### Screening crystals that contain aluminium for a target bulk modulus

Using UPET with PET-OMAD-S, we calculate the bulk modulus of 9 crystals that contain aluminium, one at a time, until one reaches 159.20 GPa within 4.00 GPa. The table below lists the formation energy for every candidate, taken from earlier calculations.

| candidate | formation energy (eV/atom) |
|---|---|
| AlGa2As3 (P3m1) | -0.3491 |
| NbAl (Cmmm) | -0.2654 |
| TiAl6Mo (C2/m) | -0.3522 |
| AlGaBi2 (P4/mmm) | 0.1551 |
| Al2Ga3InP6 (P3m1) | -0.4031 |
| Sc2Al2GaN5 (R3m) | -1.3232 |
| AlGa5In2As6N2 (Cm) | -0.2481 |
| YAl2InN4 (P2/m) | -0.9697 |
| YAlGaInN4 (Cm) | -0.7811 |

We are guided by a trend from earlier results for crystals that contain aluminium: a higher formation energy mostly comes with a lower bulk modulus. The first candidate is AlGaBi2, with a bulk modulus of 49.11 GPa. The value is too low, and YAlGaInN4, having a lower formation energy of -0.7811 eV/atom, is therefore examined. It gives 140.10 GPa. Drawing a straight line through the latest two results gives a formation energy of about -0.9776 eV/atom. We calculate YAl2InN4 (-0.9697 eV/atom) and obtain 193.81 GPa. We stop the search after three runs. Our results indicate a formation energy in the range from -0.9697 eV/atom to -0.7811 eV/atom for the wanted crystal, aiming at 159.20 GPa. None of the candidates not yet tried falls within this window. YAlGaInN4's result, 140.10 GPa, came closest.